**Which of the crystals of space group Cmmm meets the Young's modulus requirement**

Which of 9 crystals of space group Cmmm has a Young's modulus of 358.45 GPa, within 10.00 GPa? To answer this, the Young's modulus is calculated with PBE in SIESTA for one candidate after another. From earlier calculations, the formation energy is already known for each candidate. The values are as follows.

| candidate | formation energy (eV/atom) |
|---|---|
| Sc3AlN4 | -1.884 |
| NbWO4 | -2.216 |
| Li5Mg3 | -0.050 |
| InAg2Sn | 0.062 |
| Mg3ZnO4 | -2.413 |
| HfGeO4 | -2.446 |
| TiSi | -0.535 |
| Al2Co | -0.328 |
| Ni5Si3 | -0.492 |

Since earlier results for crystals of space group Cmmm mostly pair a higher formation energy with a lower Young's modulus, the formation energy of each candidate serves as a guide to its Young's modulus.

We start with Ni5Si3, which gives 196.72 GPa. Since the value is too low, the next choice is Sc3AlN4, with a lower formation energy of -1.884 eV/atom. The result is 359.98 GPa. With this result, the search for a crystal near 358.45 GPa is complete.